# Matching a set formation energy among crystals that contain iron

Target: a formation energy of -0.50 eV/atom, within 0.10 eV/atom, among 8 crystals that contain iron. Calculations run one candidate at a time, with r2SCAN in VASP.

Mean nearest-neighbour distance of each candidate, from earlier calculations:

| candidate | mean nearest-neighbour distance (Å) |
|---|---|
| FeCoNi2 (P4mm) | 2.456 |
| FeNi6Pd (P4/mmm) | 2.480 |
| AlFe2Co4Si (P4/nmm) | 2.421 |
| Ba2FeF6 (I4/mmm) | 2.271 |
| Ti2FeNiO6 (R3) | 1.921 |
| Fe2PtPb (F-43m) | 2.750 |
| NaHf2FeO6 (Amm2) | 2.011 |
| FeSnPb (Ima2) | 2.833 |

Guide for the choice: in earlier results for crystals that contain iron, mean nearest-neighbour distance and formation energy mostly rise together, a larger mean nearest-neighbour distance with a higher formation energy.

The first candidate is Ba2FeF6. Its formation energy comes out as -3.60 eV/atom.

That is below the target, so the next candidate should have a larger mean nearest-neighbour distance: Fe2PtPb, whose mean nearest-neighbour distance is 2.750 Å. It gives 0.18 eV/atom.

Since the value is too high, FeNi6Pd is tried next for its smaller mean nearest-neighbour distance of 2.480 Å. It gives -0.04 eV/atom.

That is too high, so the next candidate should have a smaller mean nearest-neighbour distance: AlFe2Co4Si, with 2.421 Å, which gives -0.45 eV/atom.

The search ends here, with this crystal as the answer.